One of 9 crystals that contain tungsten is to be found whose effective electron mass is 0.588 mₑ, to within 0.005 mₑ. LDA calculations in PySCF 2.15.1 treat one candidate at a time. Relaxation of the structures was done first, with PBE+D3(BJ). Earlier calculations give the minimum direct gap of each candidate:

```
candidate	structure	minimum direct gap (eV)
WMoS4	P-6m2	1.512
WSe2	P6_3/mmc	1.578
WMo3S8	P-6m2	1.547
WMoSe4	P-6m2	1.306
W2Mo2TeSe7	P3m1	0.964
WSeS	P-3m1	1.766
WMoSe4	Pmma	1.049
WMoSe2S2	P3m1	1.438
W2TeSe3	P2_1/m	0.983
```

Guide: among crystals that contain tungsten, earlier results link a larger minimum direct gap with a smaller effective electron mass in most cases. WMoS4 is calculated first and gives 0.539 mₑ. Since the value is too low, the next candidate has a smaller minimum direct gap: WMoSe2S2, with 1.438 eV. Result: 0.501 mₑ. WMoSe2S2 moved the result away from the target, against the rule of thumb. So minimum direct gap is not all that counts. The search continues. To raise the result, the next crystal has a smaller minimum direct gap: WMoSe4 (Pmma), 1.049 eV, giving 0.590 mₑ. With this result the target 0.588 mₑ is met, and this crystal is the answer.